**Finding a crystal with a given formation energy among crystals that contain strontium**

Among 10 crystals that contain strontium, we look for one with a formation energy of -2.538 eV/atom, within 0.100 eV/atom. The formation energy is calculated for one candidate at a time with PBE+rVV10L in VASP 6.6.1.

The starting point is the volume per atom of each candidate, which earlier calculations have already supplied:

```
candidate	structure	volume per atom (Å³)
SrCaHfRuO6	I-4	12.646
Sr2TiRuO6	I4/m	12.139
Sr5AlHg4	P4/mmm	31.218
Sr2TiPbO6	P4mm	14.700
Sr2ZrTiO6	P4mm	13.387
Sr2HfRuO6	I4/m	13.006
Sr2HfTiO6	P4mm	13.153
Sr5AlCd4	P4/mmm	32.298
Sr2TiSnO6	P4/mmm	12.973
SrGa2	P6/mmm	25.879
```

Among crystals that contain strontium, a larger volume per atom has mostly gone together with a higher formation energy in earlier results, and the search makes use of this.

For Sr2ZrTiO6, tried first, the formation energy is -3.271 eV/atom. The last result lies below the target, which calls for a larger volume per atom. The candidate Sr2TiPbO6, at 14.700 Å³, yields -2.446 eV/atom. That result lies within the tolerance, which makes this crystal the one being sought. The search ends after two runs.